**Crystals that contain tin: crystal with a given minimum direct gap**

Question: which of the 15 crystals that contain tin has a minimum direct gap of 1.3 eV, within 0.1 eV? The minimum direct gap is calculated with optB86b-vdW in VASP, one candidate at a time. Before these calculations, the structures had been relaxed with r2SCAN. The table gives the known mean atomic mass of each candidate.

```
candidate    structure  mean atomic mass (u)
Si5SnC6             Cm                 27.60
HfSnO4        I4_1/amd                 60.20
Si3SnO8             P1                 27.58
HfSnO4            R-3m                 60.20
IrSnSe          P2_1/c                129.97
Ge2SnSe3            Cm                 83.48
Ge2SnS3             Cm                 60.02
WSnO4            P2_13                 61.09
Si2GeSnO8         Pmmm                 31.29
ZrSnSe2S2          P-4                 72.00
Ge2SnTe3            Cm                107.80
MgSn2Pb3Te6       C2/m                137.41
SiSn3O8           P2/m                 42.68
GeSnSeS3            P1                 61.08
Sn3TeSeS          P3m1                 99.13
```

In earlier results for crystals that contain tin, the minimum direct gap is mostly smaller where the mean atomic mass is higher. This is used to select among the candidates.

First, Sn3TeSeS. Result: 0.3 eV. Too low, so a crystal with a lower mean atomic mass is next: ZrSnSe2S2, with mean atomic mass 72.00 u. It gives 1.1 eV. The linear estimate for the mean atomic mass is about 65.22 u, and of the remaining candidates WSnO4 comes nearest, with 61.09 u. It gives 3.6 eV. Result: no crystal found. From the results so far and the rule that guided the search, the wanted crystal should have a mean atomic mass between 61.09 u and 72.00 u. No untried candidate lies in this interval. Closest result: ZrSnSe2S2, with 1.1 eV.